# Screening crystals that contain hafnium for a target elastic constant C11

Which of 9 crystals that contain hafnium has an elastic constant C11 of 481 GPa, within 10 GPa? We calculated the elastic constant C11 with PET-OMAD-S in UPET, one candidate at a time. The formation energy of each candidate, known from earlier calculations, is listed in the following table.

```
candidate,formation energy (eV/atom)
HfTi3CN3 (R3m),-1.714
Hf4AlC3 (P6_3/mmc),-0.882
HfMoSi (P-62m),-0.721
HfSnS4 (I-4),-0.734
ZrHf3N4 (P-6m2),-1.917
HfTi2TaN4 (P3m1),-1.740
ZrHf2C2N (I4mm),-1.361
Hf3Bi2S3 (P-62m),-0.879
ZrHfAl4C5 (R3m),-0.413
```

The choice of candidates was guided by earlier results for crystals that contain hafnium, in which a higher formation energy mostly goes with a lower elastic constant C11. The calculation for HfTi3CN3, taken first, gives 453 GPa. Since the result is too low, HfTi2TaN4, whose formation energy is lower at -1.740 eV/atom, was calculated next, giving 486 GPa. With the tolerance met, this crystal is identified as the one sought.